We search 12 crystals that contain vanadium for a formation energy of -1.469 eV/atom, within 0.060 eV/atom. Candidates are calculated one by one with PBEsol in Quantum ESPRESSO 7.5.

We already have the mean atomic mass for all candidates. The table lists it.

```
candidate         mean atomic mass (u)
V2MnCoO7 (C2)                    29.80
TaVC2 (P4/mmm)                   63.98
Nb3VO8 (C222)                    38.14
Ti2VCN2 (C2)                     31.12
V6CN2 (P312)                     38.41
LiVP3HO10 (C2)                   19.49
Ta5VN6 (P-6)                     86.64
Sc5VN6 (P-3m1)                   29.98
HfTi2V2N5 (R-3m)                 44.61
Ti2TaVSe8 (Cmm2)                 79.95
NbV2Si6 (C222)                   40.37
TaVN2 (P321)                     64.98
```

For crystals that contain vanadium, earlier results show that a higher mean atomic mass mostly goes with a higher formation energy. This guides the choice.

The first calculation, for TaVN2, gives a formation energy of -1.275 eV/atom.

The value is too high. Next comes TaVC2, whose mean atomic mass is lower, at 63.98 u. It gives -0.552 eV/atom.

TaVC2 breaks the rule, since its result moved away from the target. The mean atomic mass alone does not decide. We continue. Since the value is too high, the next candidate has a lower mean atomic mass. That is Ti2VCN2, with 31.12 u. Its result is -1.439 eV/atom.

This is the crystal we looked for.